This report tracks a search: we vary the biaxial strain in its plane for WMoS4 (single layer) until its minimum direct gap reaches 1.73 eV within 0.01 eV, calculating with PBEsol in GPAW 26.7.0. At present the workflow accepts just the settings 0, +0.75, +1.5 and +2.25 %.

Our first run uses 0 % and returns 1.81 eV.
At the outermost setting the first run gives a value that is too high. The remaining candidates all lie on one side, and the next run, with +1.5 %, gives 1.66 eV.
The last two runs define a straight line that meets the target at roughly +0.80 %. We take +0.75 %, the nearest available setting, and obtain 1.73 eV.
The result matches 1.73 eV within the tolerance, and the search stops after three runs.

All runs so far appear in the following table in the order in which they were made.

```
strain (%)	minimum direct gap (eV)
0	1.81
1.5	1.66
0.75	1.73
```